Sought: a crystal among 9 crystals that contain rhenium whose band gap is 1.364 eV, within 0.080 eV. The band gap is obtained with PBEsol in ABINIT, for one candidate at a time. The mean atomic mass of each candidate is already known and is listed below.

| candidate | structure | mean atomic mass (u) |
|---|---|---|
| ReW2 | Fmmm | 185 |
| NbRe3 | Cmmm | 163 |
| Ca3ReH7 | P6_3/mmc | 28 |
| Re2MoO9 | P-3m1 | 51 |
| Ba2LiReO6 | Fm-3m | 56 |
| CsRe2O6 | Fd-3m | 67 |
| Sr3ReH7 | P6_3/mmc | 41 |
| Mg3ReH7 | P6_3/mmc | 24 |
| Ba3ReH7 | P6_3/mmc | 55 |

In the earlier results for crystals that contain rhenium, the band gap was mostly smaller for crystals whose mean atomic mass is higher. This trend guided the order in which candidates were examined.

The first candidate is Sr3ReH7, and its band gap comes out as 0.783 eV.

The last value lies below the target. Moving to a lower mean atomic mass, Mg3ReH7 (24 u) is calculated, and 2.549 eV is obtained.

The straight line through the two latest results indicates a mean atomic mass of about 35 u. Among those left, Ca3ReH7, at 28 u, is nearest. It yields 1.322 eV.

The target 1.364 eV is thereby met, so this crystal was taken as the one looked for.